Density of states near the Fermi level across crystals that contain rhodium: search for a target value

Sought here is a crystal among 10 crystals that contain rhodium with a density of states near the Fermi level of 0.488 states/eV per atom, within 0.060 states/eV per atom. Values come from LDA in Elk, one candidate at a time. Before the calculations, each structure was relaxed with PBEsol. For guidance, the known mean atomic mass of each candidate appears in the following table.

| candidate | structure | mean atomic mass (u) |
|---|---|---|
| Pt3Rh | Cmmm | 172.04 |
| LuRh2 | cubic Laves | 126.93 |
| Li2GaRh | F-43m | 46.63 |
| YRh3B | Pm-3m | 81.69 |
| RhRu | R-3m | 101.99 |
| Al2NiRh | P4/mmm | 53.89 |
| Al2PtRh | P4/mmm | 87.99 |
| PdRh | P4/mmm | 104.66 |
| Li2InRh | F-43m | 57.90 |
| MgAlRh2 | Heusler | 64.28 |

Guiding the choice is a trend from earlier results for crystals that contain rhodium: those with a higher mean atomic mass mostly have a higher density of states near the Fermi level.

The first candidate is Pt3Rh, and its density of states near the Fermi level comes out as 1.811 states/eV per atom.

Too high. Turning to a lower mean atomic mass, the next candidate is YRh3B (81.69 u), which gives 0.684 states/eV per atom.

From the last two results, a straight line points to a mean atomic mass near 65.98 u. Running MgAlRh2, at 64.28 u, gives 0.280 states/eV per atom.

No untried candidate has a mean atomic mass between 64.28 u and 81.69 u, which is where the results so far and the search rule place the wanted crystal. The search therefore stops here. Of all results, the one for YRh3B came closest, with 0.684 states/eV per atom.